The strain along [0001] under uniaxial stress at which the volume per atom of GaInP2 (P3m1) reaches 24.03 Å³ within 0.03 Å³ is sought. It is determined by LAK calculations with VASP. Runs are restricted to 0, +1.2, +2.4 and +3.6 %, and no other settings can be used.

Starting at 0 %, the result is 23.83 Å³. It is known that stretching a crystal usually gives it more volume. With the current value too low, +2.4 % was therefore chosen next, and 24.22 Å³ was obtained. Linear estimation from the last two runs gives about +1.2 %. The run is made at +1.2 %, the closest available, with the result 24.02 Å³. This is within the tolerance, and the search ends.